For BiSbTe2O2 (Cmmm), the volume per atom depends on the pressure. We look for the setting that gives 24.9 Å³, within 0.1 Å³, using optB88-vdW in CP2K. Only a fixed set of settings can be run: 0, 1.5, 3, 4.5 and 6 GPa.

We start at 0 GPa. The result is 25.5 Å³. Here the result is too high. Since pressure lowers the volume per atom, we can tell where to look rather than guess. The next run uses 1.5 GPa, and it yields 24.9 Å³. That value is near enough to the target, so we stop after two runs.